### Identification of a crystal with a prescribed minimum direct gap among crystals of four elements

To identify which of 13 crystals of four elements reaches a minimum direct gap of 2.02 eV within 0.10 eV, the minimum direct gap is calculated candidate by candidate with PBEsol as implemented in GPAW. The geometries used here had been obtained beforehand by relaxation with PBE. The mean atomic mass is already known for each candidate and is listed in the following table.

| candidate | structure | mean atomic mass (u) |
|---|---|---|
| YTaPb2O6 | P4/mmm | 78 |
| LaAl2BiO6 | R32 | 50 |
| Ba2MgTeO6 | Fm-3m | 52 |
| ZrFe2PbO6 | R3 | 51 |
| La2ScAl3O9 | Cmmm | 37 |
| ScGa2InO6 | P-3m1 | 40 |
| ScAlN2O8 | C2 | 19 |
| HfSiN2O | Cc | 50 |
| Mg2ZnTe2S | P3m1 | 67 |
| Ba2TiPbO6 | P4mm | 63 |
| Al7Sb3As3P | P1 | 58 |
| Sc3Al2BN6 | P3m1 | 24 |
| TaSn2BiO6 | Pmm2 | 72 |

For crystals of four elements, it is known from earlier results that the minimum direct gap is mostly smaller where the mean atomic mass is higher. This relation served as a guide in the search.

1. The first candidate is ScAlN2O8, for which a minimum direct gap of 3.88 eV is obtained.
2. The value is too high, and ZrFe2PbO6, having a higher mean atomic mass of 51 u, is therefore examined. It gives 0.93 eV.
3. A straight-line estimate through the latest two results gives a mean atomic mass of about 39 u. Of the candidates not yet calculated, ScGa2InO6 lies nearest, at 40 u, and yields 2.03 eV.

The target of 2.02 eV is reached within the tolerance, and the search was completed after three runs with this crystal.